Using VASP with PBEsol, we calculate the effective hole mass of 10 single layers one at a time until one comes within 0.1 mₑ of 1.1 mₑ. Earlier calculations give the minimum direct gap of each candidate, as listed below.

```
candidate      minimum direct gap (eV)
SrBiS2F                           0.78
CrMoO6                            1.45
AlGaO3                            2.25
LiBiBr4                           2.69
ZnSiCl6                           3.85
Ta2BiAsS4O4                       2.21
GeSnPCl                           1.28
AlCl3                             5.58
AlGaIn2Te2Se2                     1.18
WO2                               1.94
```

Earlier work on single layers suggests a helpful rule for them: where the minimum direct gap is larger, the effective hole mass is mostly larger as well. This guides the choice.

We begin with AlGaIn2Te2Se2, whose effective hole mass comes out as 0.2 mₑ. The last result is too low, which points to a crystal with a larger minimum direct gap. For Ta2BiAsS4O4, with 2.21 eV, we get 0.3 mₑ. The value falls short, so we move to LiBiBr4, with a larger minimum direct gap of 2.69 eV, and obtain 1.1 mₑ. That settles it: this is the crystal the search set out to find.